## Tuning the density of Ca (fcc) by pressure

Search over pressure for Ca (fcc). Target density: 1.979 g/cm³ within 0.020 g/cm³. Each run is an r2SCAN+D3(BJ) calculation in GPAW. The available settings are 0, 1.5, 3 and 6 GPa. No others can be run.

Run 1, at 0 GPa: 1.575 g/cm³. Current value: too low. Since pressure raises the density, the search moves toward 3 GPa. The run at 3 GPa gives 1.795 g/cm³.

The last two points on a straight line give about 5.5 GPa for the target. The run goes to 6 GPa, the nearest option, and gives 1.977 g/cm³. This is close enough. The search is complete after three runs.